The task is to find the biaxial strain in the (001) plane at which TiSnPb2O6 (Fm-3m) has a minimum direct gap of 3.62 eV, to within 0.02 eV. Each run uses HSE06 in VASP. The crystal structures had been relaxed with r2SCAN before these calculations. Runs can only be done at 0, +0.75, +1.5 and +2.25 %. Nothing in between is available.

Starting at +1.5 %, the calculation returns 3.49 eV. The value is below the target. To find the direction, a second run is made at +0.75 %, giving 3.62 eV. That is close enough to the target of 3.62 eV, so the search stops here after two runs.